## Locating a prescribed volume per atom within crystals that contain aluminium

Among 13 crystals that contain aluminium, the search looks for a volume per atom of 15.38 Å³, allowing 0.60 Å³. Each candidate is calculated separately with r2SCAN in the unnamed plane-wave code. The following table gives the mean atomic mass of each candidate, known before the search.

```
candidate      structure  mean atomic mass (u)
Al2O3                R3m                  20.4
Al3Ga3AsN5          P3m1                  36.3
AlNi           CsCl type                  42.8
Al4GaN5              I-4                  24.8
InAlN2             P-6m2                  42.5
ZrNb3Al2C2          P3m1                  56.0
Al2Co             I4/mmm                  37.6
YScAl2O6            Imm2                  28.4
Ti2Al2NiCu2Pt      P-4m2                  66.3
AlIn5Sb4As2           Pm                 103.2
Al3Cu2Ag          P4/mmm                  52.7
La2Al3In            Pmm2                  78.9
Al3Co8Si5             P1                  43.3
```

For crystals that contain aluminium, earlier results link a higher mean atomic mass to a larger volume per atom in most cases. Candidates are chosen with this in mind.

The first candidate is InAlN2. Its volume per atom comes out as 12.59 Å³.

This is too low, so the next candidate has a higher mean atomic mass: Al3Cu2Ag, with 52.7 u. It gives 14.21 Å³.

The last two results define a straight line that reaches the target at a mean atomic mass of about 60.1 u. The next candidate, ZrNb3Al2C2 (56.0 u), gives 15.16 Å³.

The crystal meets the criterion, so no further candidate is needed. Total: three runs.